Choosing a crystal with a set Debye temperature from a group of crystals that contain nickel

The task was to find which of 15 crystals that contain nickel had a Debye temperature of 358.40 K, within 10.00 K. The Debye temperature was calculated with HSE06 in the unnamed code for one candidate at a time.

Earlier calculations had given the mean nearest-neighbour distance for each candidate, as shown in the following table.

| candidate | structure | mean nearest-neighbour distance (Å) |
|---|---|---|
| Nb2NiSi2 | Immm | 2.4070 |
| Ta4NiPt | I422 | 2.6193 |
| Ta2Ni | I4/mcm | 2.5561 |
| NiSi | Pnma | 2.2584 |
| NiGe2 | fluorite | 2.4594 |
| NiCuPd4Sn2 | Pmmm | 2.7005 |
| Sr2NiCuP2 | P-6m2 | 2.5940 |
| NiCuPdSb | Pmmm | 2.6488 |
| NiB | Cmcm | 1.9416 |
| NiMo3 | Pm-3n | 2.4882 |
| In2Ni | P4/mmm | 2.6701 |
| SrTaNiAs2 | I-4m2 | 2.6611 |
| Ni2Mo | Immm | 2.5122 |
| TiNiGe | half-Heusler | 2.4266 |
| InNiSn | I4/mmm | 2.6953 |

For crystals that contain nickel, earlier results had shown that a larger mean nearest-neighbour distance mostly went with a lower Debye temperature. The next candidate was chosen with this in mind.

1. I started with NiCuPdSb, which gave 281.45 K.
2. This was too low, so a crystal with a smaller mean nearest-neighbour distance was chosen next: Ni2Mo, whose mean nearest-neighbour distance was 2.5122 Å. It gave 483.72 K.
3. A linear estimate from the last two results placed the target at a mean nearest-neighbour distance of about 2.5968 Å. The nearest candidate left was Sr2NiCuP2 (2.5940 Å), which gave 358.04 K.

This matched the target of 358.40 K, and the search was stopped.